Share of Ga replaced by B and the lattice parameter a of ScAlGa2N4 (P3m1)

PBEsol calculations in the unnamed plane-wave code locate the share of Ga replaced by B that gives ScAlGa2N4 (P3m1) a lattice parameter a of 2.929 Å, within 0.020 Å. The setup permits calculations at 0, 16.7, 66.7, 83.3 and 100 % and at no other settings.

At 16.7 %, the first run yields 3.183 Å. That lies above the target. One run cannot show which way to move, so the next run goes to 83.3 % and gives 2.971 Å.

The linear estimate from the last two runs puts the target near 96 %. We run the closest setting, 100 %, and get 2.921 Å. That result meets the tolerance, and the search ends after three runs.